The target is a uniaxial stress of 2.6 GPa ± 0.3 GPa for Al3NiPt (P3m1). The strain along [1-100] under uniaxial stress is varied, and each setting is evaluated with MACE-MPA-0 in MACE. Calculations are available only at -1.6, -0.8, +0.8 and +1.6 %.

An initial calculation at -0.8 % resulted in -1.4 GPa. As the result is too low and more stretching needs more tensile stress, the search was moved accordingly. With +0.8 %, 1.4 GPa was obtained.

A straight line through the last two runs reaches the target at about +1.49 %. The nearest available setting, +1.6 %, gave 2.7 GPa. With 2.7 GPa at +1.6 %, the target is met, and the search ends after three runs.